### How the biaxial strain in its plane is chosen to give MnBi2Te4 (single layer) a wanted film height

Here it is shown how the biaxial strain in its plane can be found at which the film height of MnBi2Te4 (single layer) equals 11.122 Å to within 0.010 Å. Each run is a calculation with SevenNet-0 in SevenNet 0.13.0. The choice of settings is limited, since a run can be set up only at -0.8, 0, +0.8 and +1.6 %.

To begin with, a calculation is made at 0 %. It gives 11.029 Å. So far the value is too low. One run is not enough to show which way to go, so the calculation is repeated at +1.6 %, giving 10.828 Å. By a linear estimate through the last two points, about -0.74 % would be needed. The run is therefore made at -0.8 %, the nearest available setting, and gives 11.127 Å. At -0.8 %, 11.127 Å is obtained, which is close enough to 11.122 Å. In total, three runs were needed.